This search looks among 12 crystals with the zinc-blende structure for one with a maximum zone-centre phonon frequency without LO shift of 786.7 cm⁻¹, within 20.0 cm⁻¹. Candidates are calculated one by one with rev-vdW-DF2 in CP2K 2026.2.

The table below shows the volume per atom for each candidate. The values come from earlier calculations.

```
candidate  volume per atom (Å³)
SiGe                      22.00
TiGe                      24.91
BAs                       13.91
HgTe                      37.07
HfGe                      28.18
InAs                      29.64
AlAs                      23.49
HfC                       15.58
GePb                      33.86
GaAs                      23.82
SiC                       10.42
CuBr                      23.02
```

For crystals with the zinc-blende structure, earlier results link the volume per atom and the maximum zone-centre phonon frequency without LO shift. A larger volume per atom mostly means a lower maximum zone-centre phonon frequency without LO shift. The choice of candidates follows this rule.

The search begins with HfC. Its maximum zone-centre phonon frequency without LO shift is 554.1 cm⁻¹. This is too low, so the next candidate has a smaller volume per atom: SiC, with 10.42 Å³. It gives 777.4 cm⁻¹. The value fits the target within the tolerance. The search ends after two runs.